The aim here is to find the biaxial strain in the (0001) plane at which ZrSnSe3S (P3m1) has a mean nearest-neighbour distance of 2.671 Å, to within 0.002 Å. The runs were done with r2SCAN+rVV10 in VASP 6.6.1. Calculations are available only at the following settings: -2.4, -1.2, 0, +1.2 and +2.4 %.

The search begins at 0 %, which gives 2.659 Å.
The value so far is too low. Since stretching a crystal usually moves its atoms apart, the next setting to try is +1.2 %, which gives 2.670 Å.
This is within the tolerance of the target, so the search stops here after two runs.